The task: among 9 crystals of space group P2_1/c, find one with a band gap of 0.559 eV, within 0.100 eV. Each candidate takes an LDA calculation in GPAW, run one after another. The crystal structures were relaxed beforehand with another method, PBE+D3(BJ). This table lists the known mean atomic mass of each candidate.

| candidate | mean atomic mass (u) |
|---|---|
| AsPS3 | 40.42 |
| LiAuI4 | 118.58 |
| P2Se3 | 59.77 |
| ZrS2 | 51.78 |
| HfSe2 | 112.14 |
| SiS2 | 30.74 |
| As2O3 | 39.57 |
| AuTeI | 150.49 |
| NaBH4O4 | 10.18 |

Among crystals of space group P2_1/c, a higher mean atomic mass mostly goes with a smaller band gap, according to earlier results. This helps us choose.

We start with As2O3. Its band gap comes out as 3.274 eV.

This lies above the target. A crystal with a higher mean atomic mass comes next, namely LiAuI4 (118.58 u), and the result is 0.377 eV.

The last two results give a linear estimate of about 113.62 u for the mean atomic mass. Of the remaining crystals, HfSe2, at 112.14 u, is nearest, and it gives 0.397 eV.

The result is below the target, so we move to a lower mean atomic mass. The crystal ZrS2, at 51.78 u, gives 0.495 eV.

That is close enough to the target of 0.559 eV, so this crystal is the answer.